### Searching crystals that contain zinc for a wanted volume per atom

Among 9 crystals that contain zinc, which one reaches a volume per atom of 18.699 Å³ within 0.600 Å³? The volume per atom is calculated for a single candidate at a time, using LDA in CP2K. The mean atomic mass of each candidate is already known and is listed below.

```
candidate  structure  mean atomic mass (u)
ZnAlGaSe4        I-4                    68
Mg5ZnO6           R3                    24
Zn2Sn3O8        C2/m                    47
Zn4Te3Se        Pmm2                    90
ZnPbSe2           Cm                   108
CaZnGeBi2      P-6m2                   119
ZnNi2Cu      Heusler                    62
Zn2PCl         P-6m2                    49
Zn2PBr         P-6m2                    60
```

Within crystals that contain zinc, earlier results show the mean atomic masses and volumes per atom mostly rising together, with a higher mean atomic mass usually meaning a larger volume per atom. This is what guides our choice. We start with Zn4Te3Se, which gives 25.890 Å³. That is too high, so next comes a crystal with a lower mean atomic mass: Zn2PBr, whose mean atomic mass is 60 u. It gives 21.052 Å³. A straight line through the last two results puts the target at a mean atomic mass of about 45 u. Of the candidates left, Zn2Sn3O8 comes nearest (47 u), and it gives 11.973 Å³. Too low, so we move to a higher mean atomic mass and try Zn2PCl (49 u). Its result is 19.309 Å³. The results so far and the rule that guided the search indicate that the crystal we are after should have a mean atomic mass between 47 u and 49 u. None of the untried candidates falls in that range, so the search ends here without a match. The closest result was that of Zn2PCl, at 19.309 Å³.